Using PBEsol in CP2K, we calculate the maximum atomic spin moment of 9 crystals of space group P3m1 one after the other until one reaches 1.44 μB within 0.06 μB. The geometries rest on PBE+D3(BJ), with which we relax each crystal before the calculations reported here.

The starting point is the density of states near the Fermi level of each candidate, which earlier calculations supply as follows.

```
candidate	DOS within 0.2 eV of the Fermi level (states/eV per atom)
VReSe2S2	0.90
ReMoSeS3	0.61
TaReSe3S	0.74
VPtSe3S	0.46
TaReSeS3	0.72
VSbS4	0.50
TiMoTeS3	0.63
VSn2Se2S4	0.31
ReMoSe3S	0.55
```

The choice of the next candidate follows a trend seen in earlier results for crystals of space group P3m1: a higher density of states near the Fermi level mostly comes with a smaller maximum atomic spin moment. A first calculation, for VPtSe3S, returns 1.76 μB. Too high a value calls for a higher density of states near the Fermi level. With 0.55 states/eV per atom, ReMoSe3S fits, and its calculation yields 0.00 μB. From a linear estimate through the last two points, the target requires a density of states near the Fermi level near 0.48 states/eV per atom. The nearest remaining candidate is VSbS4, at 0.50 states/eV per atom, which gives 1.43 μB. This crystal matches the target 1.44 μB and ends the search after three runs.